Using VASP at the PBE level, we search for the biaxial strain in its plane at which the effective electron mass of WMoSe4 (single layer) equals 0.414 mₑ within 0.010 mₑ. The set of settings at which runs were possible comprises -2, 0, +1 and +2 % and no others.

A first calculation is made at 0 %, giving 0.453 mₑ.

Because the value is too high and one run alone does not reveal which way to proceed, a second calculation at +1 % is carried out. It returns 0.415 mₑ.

With this result inside the tolerance, the search is complete after two runs in total.